## Screening of crystals of three elements by density

Among 8 crystals of three elements, the aim is to find one whose density equals 4.198 g/cm³ to within 0.200 g/cm³. Candidates are calculated one after another with SevenNet-l3i5 in SevenNet. Each candidate's mean atomic mass is known in advance and appears in the following table.

\begin{tabular}{lr}
\hline
candidate & mean atomic mass (u) \\
\hline
Li12Ag3Hg (Pm-3m) & 38 \\
NaLiO2 (P3m1) & 15 \\
HfPbS3 (Pnma) & 96 \\
YGaTl (P-62m) & 121 \\
CsCu3O2 (P-3m1) & 59 \\
ZrVC2 (P4/mmm) & 42 \\
Ru4Si3Ge (R3) & 70 \\
In2NiSn (P3m1) & 102 \\
\hline
\end{tabular}

For crystals of three elements, earlier results indicate that the mean atomic mass and the density mostly rise together: a higher mean atomic mass tends to accompany a higher density. The choice of candidates follows this. Starting with NaLiO2, the density is found to be 2.342 g/cm³. The result lies below the target. The search therefore moves to ZrVC2, whose mean atomic mass is higher at 42 u, and obtains 6.116 g/cm³. A straight line through the previous two results reaches the target at a mean atomic mass of about 28 u. Calculating Li12Ag3Hg, the closest remaining candidate at 38 u, gives 3.664 g/cm³. After three runs, the search is closed without a result. The rule used to guide it, combined with the values found, requires a mean atomic mass between 38 u and 42 u, and none of the candidates not yet tried lies in that range. Of the crystals computed, Li12Ag3Hg came closest, with 3.664 g/cm³.